The aim is the biaxial strain in the (001) plane at which AlGa5P6 (C222) has an electronic permittivity of 8.983, within 0.009. Runs with r2SCAN in the unnamed code are used to find it. The available settings are limited to -2.4, -1.2, 0, +1.2 and +2.4 %.

The run at 0 % comes first and gives 9.008. The value is above the target. To find the direction, a second run is made at +1.2 %, giving 9.081. Because the last change moved away from the target, the next run goes to -1.2 % and yields 8.963. Settings -1.2 % and 0 % are next to each other and their results enclose the target of 8.983. Neither is close enough. The closer of the two is -1.2 %, at 8.963. On a straight line between them, the target lies near -0.7 %.